Using PBEsol in Quantum ESPRESSO, we determine the strain along [0001] under uniaxial stress at which AlCuO2 (P6_3/mmc) attains a maximum zone-centre phonon frequency without LO shift of 846.8 cm⁻¹, to within 2.0 cm⁻¹. We compute this quantity only at -4.5, -3, -1.5 and 0 %.

A first calculation at 0 % gives 837.6 cm⁻¹.

Because the first run sits at an extreme setting and its value falls short of the target, every remaining candidate lies on one side. The next run uses −3 % and yields 857.7 cm⁻¹.

From a linear estimate, the target lies at about −1.4 %. The nearest setting we can use is −1.5 %, and it yields 847.9 cm⁻¹.

The result meets the tolerance, and no further runs are needed.